Finding a crystal with a chosen minimum direct gap among crystals that contain germanium

Among 13 crystals that contain germanium, we search for one with a minimum direct gap of 1.898 eV within 0.100 eV, calculating each candidate separately with PBEsol in VASP 6.6.1. The formation energy of each candidate is known from earlier calculations and is listed in the table below.

```
candidate         formation energy (eV/atom)
Si2GeSnO8 (C2)                       -2.1924
GeSn2N4 (P2_1/m)                      0.0895
Ge3Sn3N8 (C2)                         0.0413
Si2GePbO8 (C2/m)                     -1.9472
ZrGe3O8 (I-42m)                      -2.0745
Zn2WGeO6 (R3)                        -1.6357
SrTi2GeO6 (P4mm)                     -2.7814
Si3GeO8 (P3m1)                       -2.5398
CdGeO3 (R-3)                         -1.5481
HfGeO4 (P4/nbm)                      -2.7110
HfSi2Ge3N8 (C2)                      -0.6944
GeSn3O8 (Cm)                         -1.6724
Sr3HfGeO7 (I4mm)                     -2.9174
```

For crystals that contain germanium, earlier results show that a higher formation energy mostly goes with a smaller minimum direct gap, and the choice of candidates followed this trend.

We start with Si2GeSnO8, which gives a minimum direct gap of 3.376 eV. Because this is too high, we move to a higher formation energy and calculate HfSi2Ge3N8, whose formation energy is -0.6944 eV/atom. This gives 1.850 eV. This crystal is therefore the one the search was looking for.